Finding a crystal with a chosen minimum direct gap among crystals of space group R-3m

Among 8 crystals of space group R-3m, one with a minimum direct gap of 1.105 eV is wanted, to within 0.100 eV. The minimum direct gap is obtained for each candidate in turn with GLLB-SC, using GPAW. Each structure had first been relaxed with PBEsol. The search is guided by the mean atomic mass, known for all candidates and given below.

| candidate | mean atomic mass (u) |
|---|---|
| ScInN2 | 47 |
| Si5GeN8 | 23 |
| GaCuO2 | 41 |
| AlCuO2 | 31 |
| InCuO2 | 53 |
| Pb2TeS | 144 |
| Si5SnN8 | 27 |
| SnPbTe2 | 145 |

Previous work on crystals of space group R-3m shows that a higher mean atomic mass usually goes with a smaller minimum direct gap. Within crystals of space group R-3m, this serves as a guide when choosing which candidate to calculate. The first calculation, for AlCuO2, yields 4.486 eV. This is too high, so the next candidate has a higher mean atomic mass: SnPbTe2, with 145 u. It gives 0.656 eV. Joining the last two results by a straight line gives a mean atomic mass of about 132 u for the target. Pb2TeS, with 144 u, is the closest of those remaining and gives 1.141 eV. Being within the tolerance, this crystal satisfies the search, and no further candidates are examined.